Density of Sc2Ge2Te5 (P-3m1) as a function of biaxial strain in the (0001) plane

Here the density of Sc2Ge2Te5 (P-3m1) should come out at 5.76 g/cm³, within 0.01 g/cm³. The unknown is the biaxial strain in the (0001) plane. We search for it with rev-vdW-DF2 runs in Quantum ESPRESSO. Bear in mind that the runs are limited to -2.25, -1.5, -0.75 and 0 %.

To begin, we take 0 %. This yields 5.65 g/cm³. The result so far is too low. Physics gives a guide here: stretching a crystal usually lowers its density. Following it, we choose -0.75 % and obtain 5.70 g/cm³. A linear estimate from the last two points puts the target near -1.65 %. We run at -1.5 %, the closest setting on offer, and get 5.76 g/cm³. This is within the tolerance, so the search ends.